**Finding a wanted phonon-limited resistivity at 300 K among crystals that contain indium**

I have 12 crystals that contain indium to choose from and want one with a phonon-limited resistivity at 300 K of 28.39 μΩ cm, within 0.90 μΩ cm. The phonon-limited resistivity at 300 K is calculated with r2SCAN in the unnamed plane-wave code, candidate by candidate.

The table shows the Drude plasma energy of the candidates, taken from earlier calculations.

```
candidate,structure,Drude plasma energy (eV)
Y3InO,Pm-3m,3.8
In2Cu2Au,P3m1,6.9
Hf2InC,R-3m,4.3
InCu5,R32,8.0
InAuPd2,P4/mmm,4.0
InCu4Au,F-43m,7.0
NaIn,Fd-3m,2.9
InCuAg,half-Heusler,8.8
In2Ni2Au,P3m1,5.7
InAu3,Pmm2,7.7
In3Ni2Ag,Cmmm,5.6
InNi3Sn2,P6/mmm,4.5
```

Earlier results for crystals that contain indium show that those with a higher Drude plasma energy mostly have a lower phonon-limited resistivity at 300 K. I use this to guide my choice.

1. I start with InAuPd2, whose phonon-limited resistivity at 300 K comes out as 10.34 μΩ cm.
2. The value falls short of the target, so I move to NaIn, whose Drude plasma energy of 2.9 eV is lower. The calculation gives 28.38 μΩ cm.

With this crystal I have found the one with 28.39 μΩ cm, after two runs in all.